The question is which of 9 crystals that contain cobalt reaches a density of states near the Fermi level of 0.527 states/eV per atom within 0.020 states/eV per atom. Each candidate gets its own RPBE calculation in SIESTA 5.4.2. The mean nearest-neighbour distance of each candidate is known from earlier calculations:

```
candidate     structure  mean nearest-neighbour distance (Å)
NbCo3        Cu3Au type                               2.5925
Ti3CoPd2Ge3        Amm2                               2.5269
CoNiSiGe             Pm                               2.3317
VCo2Ni2Si3           Pm                               2.3169
NbCoIrRu           Pmmm                               2.7062
AlCoNiIr          F-43m                               2.5534
HfNbCo4Si4         Cmmm                               2.3707
CoW                Pmma                               2.6188
BaCo2As2         I4/mmm                               2.5935
```

In earlier results for crystals that contain cobalt, the mean nearest-neighbour distance and the density of states near the Fermi level mostly rise together, with a larger mean nearest-neighbour distance usually meaning a higher density of states near the Fermi level. This guides my choice.

Starting with CoW, I obtain a density of states near the Fermi level of 0.910 states/eV per atom. Too high, so I move to a smaller mean nearest-neighbour distance and pick HfNbCo4Si4 (2.3707 Å). The result is 0.521 states/eV per atom. The result is close enough to 0.527 states/eV per atom, which makes this the crystal I was after.